Here the question is which of 8 films with (010) faces reaches an electron affinity of 3.563 eV, within 0.090 eV. The candidates are calculated with PBEsol in GPAW 26.7.0, one at a time. Earlier calculations already give the band gap of each candidate, as listed in the table below.

\begin{tabular}{lrrr}
\hline
candidate & crystal structure & film & band gap (eV) \\
\hline
Bi2Sb2Te5Se(010) & Cm & 4.3 Å & 1.2 \\
Ge5Te3S2(010) & Cm & 6.0 Å & 0.5 \\
GaIn3As4(010) & Cm & 8.5 Å & 0.9 \\
Sr2CN2Cl2(010) & C2/m & 8.5 Å & 3.3 \\
Li4BrCl3(010) & C2/m & 5.5 Å & 4.3 \\
Ge3Sn2Te3Se2(010) & Cm & 8.3 Å & 0.5 \\
YVPb2O6(010) & Amm2 & 6.2 Å & 2.3 \\
Si2As2O(010) & Cmc2\_1 & 6.3 Å & 1.0 \\
\hline
\end{tabular}

Since earlier results for films with (010) faces show that a larger band gap mostly goes with a smaller electron affinity, we can use the band gap to guide the choice.

The search starts with Li4BrCl3(010), which gives 1.799 eV. Below the target: a smaller band gap is needed, and YVPb2O6(010), at 2.3 eV, gives 2.822 eV. Joining the last two results with a straight line points to a band gap near 0.9 eV. The closest remaining candidate is GaIn3As4(010), at 0.9 eV, which yields 4.016 eV. A straight line through the last two results puts the target at a band gap of about 1.4 eV. Of the remaining candidates, Bi2Sb2Te5Se(010) comes nearest, with 1.2 eV, and gives 3.618 eV. That is close enough to 3.563 eV, and the search ends with this crystal.